The band gap of AlCuTe2 (I-42d) depends on the biaxial strain in the (100) plane. We look for the biaxial strain in the (100) plane at which it equals 0.99 eV, within 0.01 eV. All runs use LDA in Quantum ESPRESSO. The geometries used here come from an earlier relaxation with HSE06. Runs are possible only at the settings -3, -1.5, 0, +1.5 and +3 %.

We begin at -1.5 %. The result is 1.04 eV. We are above the target. To find the direction, we make a second run at +1.5 %. It yields 0.93 eV. From the last two points, a straight line predicts the target at roughly -0.1 %. We choose 0 %, which is closest. The result is 0.99 eV. The value matches the target within the tolerance. The search is complete after three runs.